# Search over biaxial strain in the (10-10) plane for a chosen mean nearest-neighbour distance of TiCoGe (P-62m)

Using PBEsol in Quantum ESPRESSO 7.5, I search for the biaxial strain in the (10-10) plane that gives TiCoGe (P-62m) a mean nearest-neighbour distance of 2.4379 Å, with a tolerance of 0.0004 Å. Calculations can be run at -1, -0.5, 0, +0.5 and +1 %, but not at values in between or beyond these.

Starting at 0 %, I get 2.4372 Å.

The value so far is too low. Since stretching a crystal usually moves its atoms apart, I moved to +1 %, which gave 2.4391 Å.

The straight line through the last two results crosses the target at about +0.37 %. At the nearest setting, +0.5 %, I get 2.4381 Å.

That is within the tolerance, so the search stops here.